### Finding the biaxial strain in the (001) plane that gives Al2AsPO8 (I-4) a target band gap

The question here is at which biaxial strain in the (001) plane the band gap of Al2AsPO8 (I-4) reaches 6.596 eV, within 0.005 eV, and we answer it with HSE06@PBE calculations in GPAW 26.7.0. Before these calculations, all structures were relaxed with PBEsol. The settings open to us are -1.2, 0, +1.2 and +2.4 %, and no runs are possible in between.

The search begins at 0 %, where the value is 6.674 eV.
The value is too high, and one run cannot show which direction helps, so we add a run at -1.2 %, giving 6.705 eV.
From a straight line through the previous two points, the target should lie at roughly +3.0 %. Running at the nearest setting, +2.4 %, gives 6.597 eV.
That is close enough to the target of 6.596 eV, and no further runs are needed.